Selection of a crystal with a required electron affinity from films with (11-20) faces

From a set of 13 films with (11-20) faces, a crystal with an electron affinity of 4.680 eV (tolerance 0.030 eV) is sought. The calculations are carried out with PBE+D3 in CP2K, for one candidate at a time. The crystal structures had been relaxed with PBE before these calculations were performed. For each candidate, the band gap is available from earlier work and appears in the table below.

```
candidate          crystal structure                   film  band gap (eV)
In2PN(11-20)                    P3m1                  3.9 Å           1.55
LiMgH3(11-20)                    R3c                  9.9 Å           3.13
Al4AsP3(11-20)                   R3m                  7.9 Å           1.37
Cd5Te2Se2S(11-20)                R3m                  6.7 Å           1.49
CaCd2As2(11-20)                P-3m1                  8.9 Å           0.40
CdSnSbP(11-20)                   R3m                  8.7 Å           0.54
Zn3CdS4(11-20)                     –  8 Å, S at the surface           2.28
AlGaInN3(11-20)                 P3m1                  4.9 Å           0.75
Ga2AsP(11-20)                    R3m                  8.0 Å           1.20
Ga4SbAsP2(11-20)                 R3m                  6.1 Å           0.31
Ga5SbAs2P2(11-20)                R3m                  6.1 Å           0.37
ZnGeO3(11-20)                    R3c                  7.6 Å           1.46
Ga2In2AsP3(11-20)                R3m                 10.2 Å           1.00
```

In earlier results for films with (11-20) faces, those with a larger band gap have, for the most part, a smaller electron affinity. The selection of candidates takes this into account. The initial calculation, for Al4AsP3(11-20), returns 4.437 eV. Too low. The search turns to Ga2In2AsP3(11-20), whose band gap of 1.00 eV is smaller, and finds 4.136 eV. The result for Ga2In2AsP3(11-20) runs against the expected trend, moving away from the target. The band gap therefore offers only partial guidance, and the search continues. With the value too low, Ga5SbAs2P2(11-20) is chosen next for its smaller band gap of 0.37 eV. The calculation returns 4.698 eV. The deviation from the target is within the tolerance, which identifies this crystal as the one sought.